At what pressure does the lattice parameter c of MnGeO3 (R-3) come to 14.49 Å, within 0.03 Å? Calculations with rigid-ion Morse in LAMMPS will settle this. The calculations are limited to a fixed set of settings, namely 0, 5, 10, 15 and 20 GPa, and no values in between are available.

The first run, at 15 GPa, gives 13.98 Å. The value so far is too low. Since pressure usually shortens the lattice parameters, the next setting should lie on the side this indicates, and so we take 10 GPa, which gives 14.12 Å. From a linear estimate based on the last two runs, the target should lie near -3.2 GPa. The run at 0 GPa, as close as the settings allow, gives 14.47 Å. The result is close enough to the target of 14.49 Å, and no further runs are needed.